I search for the share of Pt replaced by Pd at which the Young's modulus of PtAs2 (Pa-3) comes to 171 GPa, accepting a deviation of 4 GPa. Each run is a PBEsol calculation in VASP. Only the following settings can be computed: 0, 25, 50, 75 and 100 %.

My first calculation is at 0 %, and the result is 230 GPa. Starting from the extreme setting gave a value that is too high, so I move inward to 50 %. The result is 194 GPa. The straight line through the last two runs crosses the target at about 82 %. I therefore calculate at 75 %, the nearest setting, which yields 173 GPa. This is within the tolerance, so the search ends here after three runs.